Finding the pressure that gives TiWO5 (I4mm) a wanted lattice parameter c

At which pressure does the lattice parameter c of TiWO5 (I4mm) reach 9.0970 Å, within 0.0400 Å? We answer this with r2SCAN calculations in GPAW. Keep in mind that runs can be done at 0, 4, 8, 12 and 16 GPa and nowhere in between.

The first run, at 0 GPa, gives 9.2057 Å. The current value is too high. Since pressure usually shortens the lattice parameters, we choose 8 GPa, and the result is 8.7883 Å.

The results at 0 GPa and 8 GPa bracket the target. A run at 4 GPa, between the two, gives 9.0069 Å. Here the search ends without a match. The results for 0 GPa and 4 GPa bracket 9.0970 Å, but neither is close enough. The best available is 4 GPa, giving 9.0069 Å. Straight-line interpolation puts the target at about 2.2 GPa.